At what strain along [0001] under uniaxial stress does the c-axis Drude plasma energy of Y2C (R-3m) reach 1.817 eV, to within 0.002 eV? This is answered with a series of PBEsol calculations in the unnamed plane-wave code. Calculations can be carried out only at -3, -1.5, 0 and +3 %, so any answer is restricted to these settings.

At 0 %, the initial run yields 1.779 eV. Too low. A single run cannot indicate the direction of change, so we try −1.5 % next, which gives 1.813 eV.

The last step went the right way but not far enough, so the next run is at −3 %. It gives 1.817 eV. This lies within the tolerance, so the search ends.